The question addressed here was at which strain along [110] under uniaxial stress the density of HgRu2Si (P4/mmm) would equal 12.381 g/cm³ to within 0.008 g/cm³. It was answered with PBEsol calculations in GPAW 26.7.0. The grid of settings comprised -2.4, -1.2, 0, +1.2 and +2.4 % only.

Starting at -2.4 %, we obtained 12.410 g/cm³. The result was too high. It is known that stretching a crystal usually lowers its density. The search therefore moved to 0 %, and this run gave 12.336 g/cm³. A straight line through the last two runs reached the target at about -1.5 %. The nearest available setting was -1.2 %, which gave 12.376 g/cm³. This agreed with the target of 12.381 g/cm³ within the tolerance, and no more runs were needed after three runs.